The task is to find the pressure at which AlGa3O6 (Cm) has a volume per atom of 9.76 Å³, to within 0.03 Å³. The calculations use PBEsol in VASP. Only the following settings are available for runs: 0, 3, 6, 9 and 12 GPa.

At 0 GPa, the starting point, the result is 10.23 Å³. Our current result is too high. We know that pressure lowers the volume per atom, and this tells us to move to 6 GPa. There the value is 9.91 Å³. A straight line through the last two runs reaches the target at about 8.8 GPa. The nearest available setting is 9 GPa, which gives 9.76 Å³. Since this is within the tolerance, the search is finished after three runs.